## Finding the biaxial strain in the (001) plane that gives GaN (zinc blende) a chosen minimum direct gap

For GaN (zinc blende) we are looking for the biaxial strain in the (001) plane that gives a minimum direct gap of 1.54 eV, with a tolerance of 0.01 eV. The calculations use PBEsol in VASP. The list of possible settings is short: 0, +0.8, +1.6 and +2.4 %. Nothing outside that list can be run.

First we try 0 %. The result is 1.73 eV.

Since the first run sat at one end of the range and its value was already too high, there is only one direction left to go. So we move to +1.6 %, which gives 1.54 eV. That falls within the tolerance, so we are done.